My aim in this section is to find the biaxial strain in the (110) plane at which NiSi2 (fluorite) attains a mean nearest-neighbour distance of 2.3114 Å, to within 0.0020 Å. The calculations were done with PET-OMAD-S, using UPET. Calculations are available only at the following settings: -2.4, -1.6, -0.8 and 0 %.

At 0 %, the starting point, the result is 2.3358 Å.

The search has so far produced a value that is too high. As stretching a crystal usually moves its atoms apart, the setting to try next is −1.6 %. Its result is 2.3120 Å. This lies within the tolerance of the target, so I end the search here, after two runs.